The aim is a crystal among 9 crystals of space group R3 whose density is 9.02 g/cm³, within 0.20 g/cm³. The density is obtained with PET-OMat-S in UPET for one candidate after another. The table lists the known mean atomic mass of every candidate.

```
candidate   mean atomic mass (u)
ScAlBi2O6                  58.59
ScBBi2O6                   56.97
Al9CoNi5                   39.68
ScGaBi2O6                  62.86
Mg2Zn3CdO6                 37.76
Co3Ni3RuGe                 65.82
NiRu3Si4                   59.28
Co3NiSi4                   43.48
LiMnBe3Au3                 84.98
```

Among crystals of space group R3, a higher mean atomic mass has mostly gone with a higher density in earlier results. The search uses this to pick the next candidate.

The search starts with ScBBi2O6, which gives 6.55 g/cm³.

The result falls short of the target. LiMnBe3Au3, whose mean atomic mass is higher at 84.98 u, follows and gives 10.52 g/cm³.

The target lies below this value, so Co3Ni3RuGe, at a lower mean atomic mass of 65.82 u, is calculated next: 9.16 g/cm³.

The crystal matches the target of 9.02 g/cm³. The search ends after three runs.